At which share of Ge replaced by Si does the density of Ge (diamond) come to 3.8 g/cm³, within 0.1 g/cm³? We determine this with revTPSS in VASP. Calculations are possible at 0, 37.5, 62.5, 75 and 100 % and at no intermediate or further settings.

Our first run uses 100 % and returns 2.3 g/cm³. A first result below the target at the outermost setting leaves only one direction open. The search therefore turns to 75 % and finds 3.1 g/cm³. A linear estimate from the last two runs places the target near 53 %. We run at 62.5 %, the closest setting available, and obtain 3.5 g/cm³.

Continuing in the same direction, we calculate at 0 % and get 5.2 g/cm³. Between 0 % and 62.5 % the result passes the target, so we run at 37.5 % next. This gives 4.2 g/cm³. Since 37.5 % and 62.5 % are adjacent settings whose results lie on either side of 3.8 g/cm³, and neither lies within the tolerance, the search stops here. It reports 62.5 % as the closest, with 3.5 g/cm³, and estimates from a straight line that the target corresponds to about 52 %.